Which of 11 crystals that contain caesium has a band gap of 2.76 eV, within 0.10 eV, was determined by calculating the band gap of the candidates one by one with PBE+D3(BJ) in CP2K 2026.2. Prior to these calculations, all structures were relaxed at the PBE level. The following table gives the known mean atomic mass for each candidate.

\begin{tabular}{lr}
\hline
candidate & mean atomic mass (u) \\
\hline
CsBiF6 (R-3) & 57 \\
CsK3Cl4 (R-3m) & 49 \\
CsKSnCl6 (F-43m) & 56 \\
CsGaS2 (C2/c) & 67 \\
CsLiTeO4 (I-4) & 47 \\
CsH (CsCl type) & 67 \\
Cs2Zn3SN2 (P6/mmm) & 65 \\
Cs2Zn3SeN2 (P6/mmm) & 71 \\
Cs3La3Si2I4 (Cc) & 115 \\
Cs2Zn3TeN2 (P6/mmm) & 77 \\
Cs2La2Sb2O (Imm2) & 115 \\
\hline
\end{tabular}

The choice of the next candidate was based on earlier results for crystals that contain caesium, according to which a higher mean atomic mass is mostly accompanied by a smaller band gap. The first candidate was CsH, for which a band gap of 2.55 eV was obtained. Since the value fell short of the target, Cs2Zn3SN2, with a lower mean atomic mass of 65 u, was calculated next, yielding 0.26 eV. With Cs2Zn3SN2, the result departed from the target despite the rule of thumb, so the mean atomic mass is evidently not decisive on its own. The search was then continued. Since the value fell short of the target, CsLiTeO4, with a lower mean atomic mass of 47 u, was calculated next, yielding 2.93 eV. Fitting a straight line to the last two results pointed to a mean atomic mass of about 48 u. Next was CsK3Cl4, with 49 u, the nearest available. Result: 4.87 eV. The result for CsK3Cl4 moved away from the target, contrary to the rule of thumb, which indicates that the mean atomic mass is not the only factor. The search was nevertheless continued. As the value was too high, CsBiF6 was taken next because of its higher mean atomic mass of 57 u. A value of 2.75 eV was obtained. With this value, the crystal sought was found, and no further candidates were examined.